Goal: find, among 9 crystals that contain sulfur, one with an effective hole mass of 0.96 mₑ (±0.03 mₑ). Each candidate is calculated in turn with r2SCAN in the unnamed plane-wave code. The band gap of every candidate is already known from previous calculations:

```
candidate	structure	band gap (eV)
LaSc2S4Br	P4/mmm	0.980
ScAgS2	P3m1	1.828
Ag2GeTeS2	Imm2	0.404
Mg2SnS3	Immm	1.272
Mg3Hg3SeS5	P3m1	0.503
Nb2Pd3S8	Pbam	0.820
Li3PS4	I-42m	3.272
GaCd2CuS4	I-42m	0.984
LiAgB2S4	I-4	2.368
```

For crystals that contain sulfur, previous calculations show band gap and effective hole mass mostly rising together: a larger band gap, a larger effective hole mass. The choice follows from that.

I started with LiAgB2S4. Its effective hole mass comes out as 1.08 mₑ. Since the value is too high, the next candidate is Mg2SnS3, whose band gap is smaller (1.272 eV). Result: 0.24 mₑ. Fell short. Next, ScAgS2, whose band gap is larger at 1.828 eV, gives 0.48 mₑ. The search stops here with no candidate found. Both the data so far and the guiding rule point to a band gap between 1.828 eV and 2.368 eV. No untried crystal has one in that range. The closest after three runs was the value for LiAgB2S4, 1.08 mₑ.